It was to be found which of 12 crystals of space group F-43m that contain oxygen reaches a formation energy of -2.53 eV/atom, within 0.09 eV/atom. For this, the candidates were calculated one at a time with PBEsol, using Quantum ESPRESSO. For each candidate the mean nearest-neighbour distance was known beforehand from earlier calculations, as shown in the following table.

```
candidate,mean nearest-neighbour distance (Å)
BaSrZrHfO6,2.239
Li5PO,2.049
BaTeO4,2.073
Zn4SiSnO8,1.882
TaZnSbO6,2.037
CoCuIr4O8,2.026
BaSrTiSnO6,2.144
MgZnIn4O8,2.067
BaSrTiNbO6,2.156
BaSrTaAlO6,2.114
BaSrNbAlO6,2.114
NaLiTi4O8,2.005
```

Among crystals of space group F-43m that contain oxygen, earlier results indicate that the formation energy is mostly lower where the mean nearest-neighbour distance is larger. This served as a guide in the search.

For BaSrZrHfO6, the first candidate, the formation energy came out as -3.41 eV/atom.

Too low, so the search moved to a smaller mean nearest-neighbour distance, choosing BaSrTiNbO6 at 2.156 Å. It gave -3.12 eV/atom.

A straight line through the last two results puts the target at a mean nearest-neighbour distance of about 1.987 Å. Of the candidates left, NaLiTi4O8 comes nearest (2.005 Å), and it gave -2.89 eV/atom.

Too low a result was obtained, and the next candidate, Zn4SiSnO8, was picked for its smaller mean nearest-neighbour distance of 1.882 Å. Its result is -1.71 eV/atom.

The search has been stopped without a match. From the results so far and the rule that guided the search, the wanted crystal should have a mean nearest-neighbour distance between 1.882 Å and 2.005 Å, but none of the untried candidates falls in that range. The closest result was that of NaLiTi4O8, with -2.89 eV/atom.